For NiCl2 (single layer), the biaxial strain in its plane was sought at which the band gap equals 3.53 eV to within 0.01 eV, using Quantum ESPRESSO 7.5 with HSE06. Prior to these calculations, the structures had been relaxed using PBEsol. Runs can be carried out at -1.2, 0, +1.2 and +2.4 % and at no other settings.

The first setting tested was 0 %, giving 3.49 eV. As the result lies below the target and the trend is not yet known, a second point was calculated at +1.2 %, with the result 3.53 eV. The target of 3.53 eV is thereby met within the tolerance, and the search was stopped.